**Screening crystals that contain gallium for a target volume per atom**

This section reports on a search among 10 crystals that contain gallium for one with a volume per atom of 11.0 Å³, with a tolerance of 0.5 Å³. Each candidate is calculated in turn with PBE in VASP 6.6.1.

For all candidates the mean atomic mass is available in advance. The values are as follows.

```
candidate           mean atomic mass (u)
AlGa3Sb2 (P3m1)                     79.9
Ga4AsN3 (Pm-3m)                     49.5
GaSe3 (Im-3m)                       76.7
GaBPN (P4/mmm)                      31.4
Ga8H (I4/mmm)                       62.1
GaIn3Sb2N2 (P-4m2)                  85.7
GaCd (rock salt)                    91.1
Ga2N (F-43m)                        51.2
Ga3As2P (P3m1)                      65.0
Ga4SbAs3 (P-43m)                    78.2
```

Within crystals that contain gallium, earlier results suggest that the volume per atom is mostly larger where the mean atomic mass is higher. The candidates are chosen with this in mind.

The search started from Ga2N, for which the calculated volume per atom is 15.9 Å³. Because the result is too high, a candidate with a lower mean atomic mass followed, namely GaBPN with 31.4 u. The calculated value is 11.3 Å³. This identifies the crystal sought, and no further candidates need to be examined.